The biaxial strain in the (110) plane is to be found at which InCuSe2 (I-42d) has a volume per atom of 25.093 Å³, within 0.030 Å³. Calculations are done with r2SCAN0 in VASP. No settings other than 0, +0.8, +1.6 and +2.4 % are available for runs.

The search begins at 0 %, which gives 24.415 Å³.

So far the result is too low. It is known that stretching a crystal usually gives it more volume. The next setting was therefore +1.6 %, which gave 24.832 Å³.

A straight line through the last two runs reaches the target at about +2.60 %. The nearest available setting, +2.4 %, gives 25.078 Å³.

This is close enough to the target. The search was completed in three runs.